The question for Al4AsP3 (Amm2) is at which share of Al replaced by Pb its lattice parameter c reaches 11.20 Å, within 0.01 Å. We answer it with PET-OMat-S calculations in UPET 0.3.1. We cannot choose the setting freely, because runs are possible only at 0, 6.25, 12.5 and 25 %.

At 12.5 %, the starting point, the result is 11.28 Å.
That is too high, and a single run does not show which way to move, so a second run follows at 0 %. It gives 11.12 Å.
A straight line through the last two runs reaches the target at about 6.2 %. The nearest setting available is 6.25 %, which gives 11.19 Å.
This agrees with the target within the tolerance, which concludes the search.